Which of 10 crystals of space group I-4m2 that contain antimony has a Debye temperature of 211.71 K, within 5.00 K? We calculate the Debye temperature for one candidate at a time, using PET-OMat-S in UPET 0.3.1.

We already have the mean nearest-neighbour distance for each candidate from earlier calculations. Here they are.

```
candidate	mean nearest-neighbour distance (Å)
In5SbAs4	2.7074
Ga2InSb3	2.7331
AlGa2SbP2	2.4546
AlGa2Sb3	2.6930
AlIn2Sb2P	2.6635
Al3Sb2As	2.6054
B8Bi3SbAs4	2.1832
In3Sb2P	2.7484
In2BSb2As	2.5335
Ga2InSbP2	2.5031
```

I used a trend from earlier results for crystals of space group I-4m2 that contain antimony. In these, a larger mean nearest-neighbour distance mostly comes with a lower Debye temperature. First we calculate AlIn2Sb2P. It gives 239.07 K. This is too high. So we pick a crystal with a larger mean nearest-neighbour distance: In3Sb2P, with 2.7484 Å. It gives 213.89 K. It meets the target within the tolerance. The search needed two runs to find this crystal.